## Searching films that contain tellurium for a chosen ionisation energy

We search 11 films that contain tellurium for an ionisation energy of 5.6 eV, within 0.1 eV. Candidates are calculated one by one with PBEsol in the unnamed code.

Each candidate's band gap, taken from earlier calculations:

```
candidate	crystal structure	film	band gap (eV)
PbTe(001)	rock salt	9.7 Å	0.778
BeTe(110)	zinc blende	17.8 Å	1.477
LaBiTeO2(100)	I4mm	8.1 Å	1.374
GaInTe5(100)	I-4	11.9 Å	0.967
Ag2HgSiTe4(100)	I-42m	6.3 Å	0.968
ZnSnTeSe(11-20)	R3m	6.1 Å	0.216
Hg5Te2Se2S(11-20)	R3m	8.8 Å	0.605
Ge3TeSeS(11-20)	P3m1	7.9 Å	0.781
Zn2Cd2TeS3(11-20)	P3m1	6.1 Å	1.820
Pb3Te2S(100)	I4/mmm	8.9 Å	0.688
Cd2TeSe(11-20)	P3m1	8.9 Å	1.522
```

A guide for films that contain tellurium: when the band gap is larger, the ionisation energy is mostly higher. Earlier results show this.

Starting with ZnSnTeSe(11-20), we obtain 4.6 eV.

Since the value is too low, the next candidate has a larger band gap. That is Ag2HgSiTe4(100), with 0.968 eV. Its result is 5.1 eV.

Assuming a straight line through the last two results, the target lies at a band gap of about 1.720 eV. We pick Zn2Cd2TeS3(11-20), whose band gap of 1.820 eV is closest, and get 5.6 eV.

So this crystal is the one. The search took three runs.